For Sr3Ti2SnO9 (Cmmm), I want to know at which biaxial strain in the (001) plane the band gap equals 2.38 eV to within 0.01 eV. I run Quantum ESPRESSO 7.5 with PBEsol at a series of settings to find out. For this question I am limited to the settings 0, +0.8, +1.6 and +2.4 %, and I cannot place runs between them.

I started at 0 %, which gives 2.45 eV.

Since the first value, taken at one end of the available settings, was too high, the remaining candidates all lie on a single side. Next comes +1.6 %, and it gives 2.38 eV. Since this is within the tolerance, no further runs were needed.